### SiGeN2O (P2_1): finding the thickness of a film with (100) faces that gives a chosen minimum direct gap

We want to find the thickness of a film with (100) faces at which SiGeN2O (P2_1) has a minimum direct gap of 3.14 eV, allowing a tolerance of 0.02 eV. The calculations use LDA in VASP 6.6.1. We were able to run the calculations at 4.8, 9.5, 14.3 and 19.1 Å, and at no other settings.

Starting at 4.8 Å, we obtain 2.93 eV. Since the value from the first run is too low and that run already used the end of the range, every remaining candidate lies on one side. The next candidate, 14.3 Å, gives 3.25 eV. Since the results at 4.8 Å and 14.3 Å bracket the target, we try 9.5 Å, which lies in between, and obtain 3.15 eV. The result is close enough to the target of 3.14 eV, and the search stops after three runs.